# Tuning the Poisson's ratio of GaSb (zinc blende) by pressure

The aim is to find the pressure that brings the Poisson's ratio of GaSb (zinc blende) to 0.2606, within 0.0010. Each run is a PBEsol calculation in Quantum ESPRESSO 7.5. For reference, the available settings are 0, 0.5, 1 and 2 GPa, and no others.

We begin at 0.5 GPa, which gives 0.2576. The value is below the target, and a single run cannot tell the direction, so we try 0 GPa next. The result is 0.2490.

The last step went the wrong way, so the next run is at 1 GPa, on the other side. It gives 0.2609. That is close enough to the target of 0.2606, and the search stops here. For reference, interpolating the results gives about 0.955 GPa as the setting for exactly 0.2606.

The following table gathers these runs in the sequence in which they were performed.

```
pressure (GPa),Poisson's ratio
0.5,0.2576
0,0.2490
1,0.2609
```